A minimum direct gap of 0.72 eV, within 0.02 eV, is sought among 10 crystals that contain sulfur. Candidates are calculated one after another with LDA in GPAW 26.7.0. The crystal structures had been relaxed with rVV10 before these calculations.

The table lists the candidates with their known mean atomic mass.

| candidate | mean atomic mass (u) |
|---|---|
| PtSn2Se3S3 (Cm) | 85.1 |
| Ge4TeSe2S (Pm) | 76.0 |
| Sn4TeSeS2 (Pm) | 93.2 |
| WMoTe3S (P3m1) | 115.8 |
| Y3GeSbS7 (P3m1) | 57.1 |
| GeBi2Sb2S7 (P3m1) | 79.9 |
| Ge4TeSeS2 (Pm) | 70.2 |
| PTeS2 (P1) | 55.7 |
| Pb4TeSeS2 (Pm) | 137.4 |
| Mo4Te3Se4S (Pm) | 92.9 |

Earlier results for crystals that contain sulfur suggest a rule. A higher mean atomic mass mostly comes with a smaller minimum direct gap. Candidates were chosen with this in mind.

Y3GeSbS7 is calculated first. Its minimum direct gap comes out as 1.11 eV.

This exceeds the target. WMoTe3S is chosen next, since its mean atomic mass of 115.8 u is higher. The result is 0.64 eV.

This lies below the target. A lower mean atomic mass is needed. Sn4TeSeS2 has 93.2 u and gives 0.69 eV.

A linear estimate from the last two results gives a mean atomic mass of about 79.6 u. The closest remaining crystal is GeBi2Sb2S7, at 79.9 u. Its result is 0.39 eV.

The value for GeBi2Sb2S7 moved away from the target, against expectation. The mean atomic mass is therefore not the whole story. The search goes on. Since the value is too low, we choose Ge4TeSeS2, which has a lower mean atomic mass of 70.2 u. The calculation yields 0.72 eV.

This crystal is therefore the one sought.